Among crystals that contain silicon, a crystal with the right band gap

Among 13 crystals that contain silicon, the search looks for one whose band gap comes to 1.777 eV, give or take 0.200 eV, calculating candidates one by one with PBE0@PBE in GPAW. The crystal structures used here had previously been brought to equilibrium with r2SCAN. Each candidate comes with a known mean atomic mass, collected in the table below.

| candidate | structure | mean atomic mass (u) |
|---|---|---|
| Mg4Si3GeN8 | P1 | 23 |
| Al2SiO5 | Pnnm | 20 |
| Si2Ge | Imm2 | 43 |
| Si5Ge | Imm2 | 36 |
| Si2Sn | I-4m2 | 58 |
| SiGeO4 | P-42_1m | 27 |
| ZnSiO3 | Imm2 | 28 |
| SiGe2 | I-4m2 | 58 |
| SiC7 | P3m1 | 14 |
| Zn4SiGe3N8 | P1 | 39 |
| SiO2 | P6_422 | 20 |
| K2CaSiO4 | I-42m | 26 |
| ZrSiO4 | Pmma | 31 |

In earlier calculations on crystals that contain silicon, a higher mean atomic mass has mostly been accompanied by a smaller band gap, which gives the search a sensible direction. The calculation begins with Mg4Si3GeN8 and returns 5.873 eV. That is too high, so the next candidate should have a higher mean atomic mass: Zn4SiGe3N8, with 39 u. It gives 4.124 eV. Since the value is above the target, the search moves to a crystal with a higher mean atomic mass, namely Si2Sn (58 u), which gives 1.401 eV. Since the value is below the target, the search moves to a crystal with a lower mean atomic mass, namely Si2Ge (43 u), which gives 1.652 eV. This is within the tolerance of the target value, so this crystal is the answer.